### Searching crystals that contain lanthanum for a wanted volume per atom

Out of 11 crystals that contain lanthanum, which one has a volume per atom of 11.33 Å³ (within 0.70 Å³)? To find out, we calculated the volume per atom for the candidates one after the other, using SCAN in VASP 6.6.1.

Here is the mean atomic mass of each candidate, which is known before the search starts.

| candidate | mean atomic mass (u) |
|---|---|
| LaAs (rock salt) | 107 |
| La2In8Ir (P4/mmm) | 126 |
| LaYS2 (P4/mmm) | 73 |
| La2MgTl (Heusler) | 127 |
| LaLuAl2O6 (P-3m1) | 46 |
| La6Ag2SiGeS14 (P3) | 67 |
| La2AlBiO6 (P-6m2) | 61 |
| La2WMoN6 (Pmm2) | 64 |
| LaTe (rock salt) | 133 |
| BaLaTiAlO6 (F-43m) | 45 |
| LaClO (P4/nmm) | 63 |

Among crystals that contain lanthanum, earlier results show that a larger volume per atom is mostly found where the mean atomic mass is higher. This guided our choice.

The first candidate is La2WMoN6, and its volume per atom comes out as 13.60 Å³.

This is higher than we want, so we went to La2AlBiO6, whose mean atomic mass of 61 u is lower. We get 15.68 Å³.

This goes against the rule of thumb: La2AlBiO6 takes us further from the target. Clearly the mean atomic mass does not decide everything, so we continued. Being too high, the result leads to BaLaTiAlO6, a candidate with a lower mean atomic mass of 45 u. Its calculation gives 11.78 Å³.

That is close enough, so this is the one.